**Adjusting the pressure to set the c-axis product of resistivity and mean free path of Ta2Si (I4/mcm)**

This search aims to find the pressure at which Ta2Si (I4/mcm) attains a c-axis product of resistivity and mean free path of 16.1 ×10⁻¹⁶ Ω m², to within 0.1 ×10⁻¹⁶ Ω m², using PBEsol calculations in the unnamed plane-wave code. Runs were possible at 0, 4, 8, 12 and 16 GPa and at no other settings, which limits the question to these points.

We begin at 16 GPa, which yields 14.6 ×10⁻¹⁶ Ω m².
With the first run at a limit of the range and its value too low, the search could move in one direction only. It turned next to 8 GPa, and the result was 15.2 ×10⁻¹⁶ Ω m².
Following a linear estimate of about −4.0 GPa from the last two runs, we take the closest available setting, 0 GPa, which gives 16.1 ×10⁻¹⁶ Ω m².
With 16.1 ×10⁻¹⁶ Ω m² at 0 GPa, the target of 16.1 ×10⁻¹⁶ Ω m² is met, and the search ends after three runs.